We want the pressure of Pb (bcc) to be -1.1 GPa, within 0.3 GPa, and vary the volume per atom to get there. The calculations use BLYP in the unnamed plane-wave code. Only the following settings can be run: 32.004, 33.395, 34.787, 36.178, 37.57 and 38.961 Å³.

Starting at 38.961 Å³, the value comes out as -2.6 GPa.
Current value: too low. Because a smaller volume means a higher pressure, the search moves toward 37.57 Å³. Result: -1.9 GPa.
The linear estimate from the last two runs is about 36.0 Å³. The nearest setting that can be used is 36.178 Å³. It gives -1.0 GPa.
With this, the target -1.1 GPa is met within the tolerance. The search is complete.